Which of the sheets that contain sulfur has the target minimum direct gap?

Using PBE+D3 in GPAW, we go through 8 sheets that contain sulfur one by one, looking for a minimum direct gap of 1.9 eV within 0.1 eV. Below is the mean nearest-neighbour distance of each candidate, as found in earlier calculations.

| candidate | form | mean nearest-neighbour distance (Å) |
|---|---|---|
| GaInSeS | 3 layers | 2.514 |
| Ga2SeS | 3 layers | 2.424 |
| GaS | 3 layers | 2.362 |
| GaInS2 | single layer | 2.454 |
| Bi2Te2S | single layer | 2.979 |
| SnSeS | 4 layers | 2.647 |
| BiSbS3 | single layer | 2.744 |
| As2Te2S | single layer | 2.738 |

For sheets that contain sulfur, earlier calculations suggest that the mean nearest-neighbour distance and the minimum direct gap tend to move in opposite directions: a larger mean nearest-neighbour distance mostly means a smaller minimum direct gap. That guides which candidate to try. Our first calculation is for As2Te2S and gives 0.8 eV. That is too low, so a crystal with a smaller mean nearest-neighbour distance is next: GaS, whose mean nearest-neighbour distance is 2.362 Å. It gives 1.9 eV. So this is the one, and no further candidates need checking.